# Finding the pressure that gives FeCo3Ge (Cmcm) a chosen lattice parameter c

For FeCo3Ge (Cmcm), the lattice parameter c is to reach 3.9519 Å, within 0.0020 Å. The pressure needed for this is found with PBEsol calculations in the unnamed code. Runs are available only at 0, 2, 4 and 6 GPa.

At 0 GPa, the first run gives 3.9623 Å. The next run uses 2 GPa and gives 3.9512 Å. This choice follows from the last result, which was too high, and from the fact that pressure usually shortens the lattice parameters. With this, the target is reached. Two runs were needed in total. Interpolation between the runs puts the exact value of 3.9519 Å at about 1.87 GPa.